This workflow searches 15 crystals of 5 elements for one whose effective electron mass equals 0.995 mₑ to within 0.070 mₑ, calculating candidates one after another with r2SCAN in VASP 6.6.1.

The table below lists the minimum direct gap of each candidate, as known from earlier calculations.

```
candidate       structure  minimum direct gap (eV)
Mg3Sc2Al3InO12         Cm                      4.4
Al3B3SbP2N3          P31m                      0.9
KBaTiNbO6           F-43m                      2.0
CsRbPdBr5F           Imm2                      1.0
Rb2ZnSeSO6           R-3m                      4.6
LaScTiSnO6          F-43m                      2.8
ZnCuAgSiS4            I-4                      1.6
CsRbSnI5F            Imm2                      1.0
Cs2K3NaTeO2         P-4m2                      0.4
Hf4Ti2SiGeO16       P-4m2                      4.3
NbAlSiGeO8          I-4m2                      4.2
ScInSiGeO7             P1                      4.0
LuAl2CNO             R-3m                      1.6
YTaSiGeO8           I-4m2                      4.0
Mg2ZnCdSeS3            Cm                      2.6
```

Since, among crystals of 5 elements, the effective electron mass has mostly been larger where the minimum direct gap is larger, the workflow takes this into account when choosing the next candidate.

1. The search starts with Cs2K3NaTeO2, and the calculation gives 0.420 mₑ.
2. Since the result lies below the target, a crystal with a larger minimum direct gap is taken next: KBaTiNbO6, at 2.0 eV, which gives 0.522 mₑ.
3. With the last result too low, LaScTiSnO6 is chosen next for its larger minimum direct gap of 2.8 eV. Its calculation gives 0.947 mₑ.

With this value the crystal meets the requirement, and no further candidates need to be calculated.